Here we search among 11 crystals of space group I4mm for one with a minimum optical phonon frequency of 43.90 cm⁻¹, within 3.00 cm⁻¹. Each candidate is calculated in turn with PET-OMat-S in UPET.

For each candidate, the bulk modulus is available from previous calculations and is listed below.

| candidate | bulk modulus (GPa) |
|---|---|
| LuCo2GeSn | 107.24 |
| HfTiVN3 | 248.46 |
| Fe2Co2Ni3 | 157.19 |
| GdCo2GeSn | 96.57 |
| HfPdBi | 86.41 |
| InSnBi | 42.65 |
| SmInRh2Bi | 65.88 |
| NiCu2AuSn2 | 101.01 |
| CdRhGe3 | 78.17 |
| InFeMo | 132.62 |
| HfTi3CrN5 | 250.93 |

For crystals of space group I4mm, earlier results suggest that the minimum optical phonon frequency is mostly higher where the bulk modulus is higher. We let this guide the search.

For the first candidate, HfTiVN3, the calculation gives 136.18 cm⁻¹. To bring the result down, we choose InSnBi, whose bulk modulus is lower at 42.65 GPa. The calculation gives 46.02 cm⁻¹. This crystal meets the target of 43.90 cm⁻¹ within the tolerance, which ends the search after two runs.